At which biaxial strain in the (0001) plane does the mean nearest-neighbour distance of NaS (P-62m) come to 2.5407 Å, to within 0.0010 Å? We answer this question with PBE calculations in VASP. Calculations are available only at the following settings: 0, +0.8, +1.6 and +2.4 %.

We begin at +2.4 %, which yields 2.5495 Å. Because stretching a crystal usually moves its atoms apart, a result that is too high tells us on which side of the current setting to look. The next run uses +1.6 % and yields 2.5406 Å. This agrees with the target within the tolerance, and the search concludes. By interpolation between the runs, a value of precisely 2.5407 Å would be expected at about +1.609 %.